Tuning the density of TaMoSi3Ge (Amm2) by biaxial strain in the (001) plane

We search for the biaxial strain in the (001) plane at which the density of TaMoSi3Ge (Amm2) reaches 8.33 g/cm³ within 0.02 g/cm³, computing each run with PBEsol in VASP 6.6.1. We restrict the calculations to the settings -1.5, -0.75, 0, +0.75 and +1.5 %, since the setup admits no others.

We start at 0 % and obtain 8.44 g/cm³. The current value is too high. Since stretching a crystal usually lowers its density, the search moves to +0.75 %, which gives 8.34 g/cm³. The value falls within the tolerance. We stop the search.